We want to find the biaxial strain in the (111) plane at which CdF2 (fluorite) has a density of 5.98 g/cm³, give or take 0.01 g/cm³. The runs use PBE in VASP. Calculations are possible at -2, -1, 0, +1 and +2 %, and at no other settings.

To begin, we calculate at 0 %. The result is 6.03 g/cm³. The result so far is too high. Since stretching a crystal usually lowers its density, the next run moves to +2 %, which gives 5.95 g/cm³. From the last two runs, a linear estimate lands at about +1.2 %. The closest setting we have is +1 %. There the value is 6.00 g/cm³. Between +1 % and +2 %, two adjacent settings, the result crosses 5.98 g/cm³, but neither lands within the tolerance. The nearest result is 6.00 g/cm³, from +1 %. Interpolating linearly between them gives an estimate of about +1.4 %.